**Target ionisation energy for SnS2 (P6_3mc) through adjustment of the number of layers**

The target is an ionisation energy of 6.786 eV for SnS2 (P6_3mc), with a tolerance of 0.004 eV. We vary the number of layers and calculate each setting with PBE+D3 in GPAW. We took the structures as relaxed with r2SCAN+D3(BJ) and did not relax them again. Keep in mind that calculations can be run only at 1, 2, 3 and 4 layers, so the answer has to be one of these settings.

At 4 layers, the first calculation gives 6.699 eV. Because the first run already sat at the end of the range and came out too low, every remaining setting lies on one side of it. We therefore continued with 3 layers and obtained 6.742 eV.

The result moved toward the target without reaching it. Going further, to 2 layers, gives 6.757 eV. Still short of the target, though the direction is right. A run at 1 layer gives 6.786 eV. At 1 layer we obtain 6.786 eV, close enough to 6.786 eV. That ends the search after four runs.

All runs from this section are summarised below, listed in the order in which they were done.

```
layers  ionisation energy (eV)
4                        6.699
3                        6.742
2                        6.757
1                        6.786
```